# Searching crystals that contain boron for a target mean nearest-neighbour distance

Among 9 crystals that contain boron, one with a mean nearest-neighbour distance of 1.81 Å is sought. The tolerance is 0.02 Å. Candidates are calculated one after the other with MACE-MPA-0 in MACE. Known values of the mean atomic mass for the candidates are these.

<table>
<tr><th>candidate</th><th>mean atomic mass (u)</th></tr>
<tr><td>BN (WC type)</td><td>12.41</td></tr>
<tr><td>Ru2B3 (P6_3/mmc)</td><td>46.91</td></tr>
<tr><td>Fe3NiB4 (Imm2)</td><td>33.68</td></tr>
<tr><td>ZrTaB2 (P4/mmm)</td><td>73.45</td></tr>
<tr><td>ErCoAuB2 (I-4m2)</td><td>88.96</td></tr>
<tr><td>SrGaBO4 (Pnma)</td><td>33.16</td></tr>
<tr><td>Al3B3SbP2N3 (P31m)</td><td>28.26</td></tr>
<tr><td>AlB2N3 (P3m1)</td><td>15.10</td></tr>
<tr><td>Pd2B (Pnnm)</td><td>74.55</td></tr>
</table>

The candidates are crystals that contain boron. For such crystals that contain boron, earlier results link a higher mean atomic mass with a larger mean nearest-neighbour distance in most cases. The choice relies on this link.

1. The opening candidate is Ru2B3, with a result of 2.05 Å.
2. Too high. The next pick is AlB2N3, whose mean atomic mass is lower, at 15.10 u. The result is 1.61 Å.
3. A straight line through the last two results puts the target at a mean atomic mass of about 29.56 u. Of the remaining candidates, Al3B3SbP2N3 comes nearest, at 28.26 u. It gives 1.79 Å.

That is the crystal looked for. No further candidates are needed.